Search over 11 crystals that contain nickel for a shear modulus of 33 GPa, within 1 GPa. Method: SevenNet-0. Program: SevenNet 0.13.0. One candidate per run.

Known formation energy, taken from earlier calculations, per candidate:

```
candidate          formation energy (eV/atom)
Ni3PdGe4 (Pm)                           -0.34
CoNiCu2 (Imm2)                           0.09
CoNiPd (P3m1)                            0.10
MnFe2Ni3B6 (Amm2)                       -0.31
FeCoNiPd (Pmmm)                          0.03
Fe2Ni5Rh (Pmmm)                         -0.01
MnAl3Ni4 (Im-3m)                        -0.49
CoNi3Si2 (Pmc2_1)                       -0.55
CeNiAs (P6_3/mmc)                       -1.06
ZrHfTiNi3Sn3 (Cm)                       -0.60
Co2Ni (CdI2 type)                        0.00
```

Trend for crystals that contain nickel: higher formation energy, mostly higher shear modulus. Used to guide the search.

First candidate: Fe2Ni5Rh, with 57 GPa.

Too high. Next is a crystal with a lower formation energy, ZrHfTiNi3Sn3 at -0.60 eV/atom. Result: 33 GPa.

This crystal meets the target. Done.